# Search among crystals that contain hafnium for a given band gap

This search covers 9 crystals that contain hafnium, and the aim is a band gap of 4.2 eV within 0.1 eV. Candidates are calculated one by one with HSEsol in VASP 6.6.1. The crystal structures had been relaxed with PBEsol before these calculations. The following table gives the mean atomic mass of each candidate, which is already known.

| candidate | structure | mean atomic mass (u) |
|---|---|---|
| Ba2HfTiO6 | Amm2 | 60 |
| HfGeO4 | P-42_1m | 53 |
| Ba2HfTiO6 | Pmm2 | 60 |
| ZrHfTiGeO8 | I-4 | 43 |
| Hf2TiO6 | C222 | 56 |
| BaSrHfTiO6 | Pmm2 | 55 |
| HfTiPb2O6 | Amm2 | 74 |
| ZrHfO4 | P4/mmm | 56 |
| CsHfBr3 | P6_3/mmc | 110 |

For crystals that contain hafnium, earlier results point to a link: a higher mean atomic mass usually comes with a smaller band gap. The search uses this as a guide.

First in line is Ba2HfTiO6 (Pmm2), whose band gap is 3.8 eV.

With the result too low, BaSrHfTiO6 is chosen for its lower mean atomic mass of 55 u. It yields 4.0 eV.

From a linear estimate through the last two results, the target lies near a mean atomic mass of 50 u. The closest remaining candidate is HfGeO4, at 53 u, which gives 4.2 eV.

Its value matches the target of 4.2 eV within the tolerance, so the search ends here.